## Search over pressure for a wanted mean nearest-neighbour distance of LiICl2 (R-3m)

This search looked for the pressure that brought the mean nearest-neighbour distance of LiICl2 (R-3m) to 2.3202 Å, with a tolerance of 0.0004 Å, using PBE+D4 in CP2K. The set of settings at which runs could be made was restricted to 0, 1.5, 3 and 4.5 GPa.

Starting at 4.5 GPa, the calculated value was 2.3181 Å. Because pressure usually brings the atoms closer together, a result that was too low indicated which side to search next. The workflow ran 3 GPa and obtained 2.3205 Å. This value was accepted as within the tolerance, which ended the search. By interpolation, 2.3202 Å exactly would lie at about 3.19 GPa.